## Locating a required shear modulus among crystals of four elements

This experiment searches 8 crystals of four elements for a shear modulus of 16.2 GPa, with a tolerance of 0.5 GPa. The shear modulus of each candidate is obtained separately with PBE+D3(BJ) in the unnamed code.

For each candidate, the mean nearest-neighbour distance is already available from previous calculations, as follows.

| candidate | mean nearest-neighbour distance (Å) |
|---|---|
| ZrHf2PtS8 (P-1) | 2.4770 |
| AlGa2In3Se6 (Cm) | 2.5679 |
| Ti2Cd2P3Cl3 (C2/m) | 2.4858 |
| ReW2MoS8 (Pmm2) | 2.3952 |
| GaIn3Se2S2 (Pm) | 2.5038 |
| NbIr2BiS8 (Pmn2_1) | 2.4175 |
| HfTiSe2S2 (P2/m) | 2.4979 |
| HfTaSi2O8 (C2/m) | 1.7799 |

Within crystals of four elements, the mean nearest-neighbour distance and the shear modulus have so far tended to move in opposite directions, those with a larger mean nearest-neighbour distance mostly having a lower shear modulus. This informs the selection.

The search starts with ReW2MoS8, which gives 43.8 GPa.

Too high. Moving to a larger mean nearest-neighbour distance, the search takes GaIn3Se2S2, whose mean nearest-neighbour distance is 2.5038 Å, and obtains 16.4 GPa.

The result matches the target of 16.2 GPa, so this crystal is the one looked for, found after two runs.